This entry finds the biaxial strain in the (010) plane at which the in-plane stress of TaPt3Se6S2 (Pm) reaches 1.949 GPa, within 0.200 GPa. Calculations with PBE+D3(BJ) in the unnamed plane-wave code supply each value. Only the settings -2, -1, +1 and +2 % are available for this search.

At -2 %, the first calculation gives -2.398 GPa.

So far the result is too low, and more stretching needs more tensile stress. The next run therefore uses -1 % and yields -1.145 GPa.

A linear estimate from the last two runs puts the target near +1.5 %. The run at +1 %, the closest setting available, gives 1.049 GPa.

A straight line through the two latest results meets the target near +1.8 %. The closest available setting is +2 %, which gives 2.003 GPa.

With this result inside the tolerance, the search concludes after four runs.